## Tuning the lattice parameter a of NbWSi3Ge (Cm) by pressure

This search varies the pressure for NbWSi3Ge (Cm). The target is a lattice parameter a of 8.623 Å, give or take 0.009 Å. The calculations use PBEsol in GPAW. The settings available for runs are 0, 2, 4 and 8 GPa, and no others.

We start at 0 GPa. The result is 8.691 Å.

The value so far is too high. We know that pressure usually shortens the lattice parameters. This points to 2 GPa as the next setting. It gives 8.666 Å.

A straight line through the two latest points suggests 5.4 GPa. Running at 4 GPa, as close as the settings allow, gives 8.642 Å.

The last step went the right way but not far enough. The next run goes further, to 8 GPa. It gives 8.598 Å.

Neither 4 GPa nor 8 GPa gives a result within the tolerance. Their results lie on either side of 8.623 Å. Of the two, 4 GPa comes closer, with 8.642 Å. A straight line through both results meets the target at about 5.7 GPa.